# Band gap of CsI (CsCl type) tuned by pressure

Goal: a band gap of 4.265 eV (within 0.010 eV) for CsI (CsCl type), to be reached by adjusting the pressure. All runs used r2SCAN in GPAW 26.7.0. Only the settings 0, 1.5, 3 and 4.5 GPa were available for runs.

The series began at 0 GPa, with a result of 4.507 eV. The first run had used a setting at one end of the range, and its result was too high. Only settings on one side were left, so 1.5 GPa came next. It gave 4.504 eV. Since the last step had not gone far enough, the next run went further, to 3 GPa, and gave 4.374 eV. The last two results, joined by a straight line, put the target near 4.3 GPa. The next run was at 4.5 GPa, the closest available, and gave 4.260 eV. The result lay within the tolerance, so the search stopped there.